Choosing from crystals that contain silver on the basis of minimum direct gap

Among 11 crystals that contain silver, one is sought whose minimum direct gap lies within 0.050 eV of 2.289 eV. The minimum direct gap is obtained candidate by candidate from PBEsol calculations in SIESTA. Before these calculations, the structures were relaxed with PBE.

Each candidate's mean atomic mass, known beforehand, is given in the table below.

| candidate | mean atomic mass (u) |
|---|---|
| LaTa2AgO7 (I-4m2) | 66 |
| Mn2InAgTe4 (I-42m) | 105 |
| Li3AgBrCl3 (I4mm) | 39 |
| LiAgF2 (Pmn2_1) | 38 |
| LiTa2AgO6 (R3) | 57 |
| AgReS4 (I4_1/amd) | 70 |
| LiTa2AgO6 (Cmmm) | 57 |
| TaNbAg2O6 (R3) | 59 |
| TaNbAg2O6 (C2) | 59 |
| LaAgSO (P4/nmm) | 74 |
| Ag2BrCl (Imma) | 83 |

Among crystals that contain silver, a higher mean atomic mass has mostly gone with a smaller minimum direct gap in earlier results, and the choice is guided by this.

LaTa2AgO7 is taken first. Its minimum direct gap is 1.369 eV.

With the result below the target, Li3AgBrCl3 follows, having a mean atomic mass of 39 u, which is lower. Its result is 3.274 eV.

The result exceeds the target. The next candidate is therefore TaNbAg2O6 (R3), whose mean atomic mass is higher at 59 u, and it yields 1.995 eV.

The value lies below the target, so LiTa2AgO6 (R3), whose mean atomic mass of 57 u is lower, is calculated next, giving 2.290 eV.

As the value meets the target of 2.289 eV within the tolerance, the search ends with this crystal.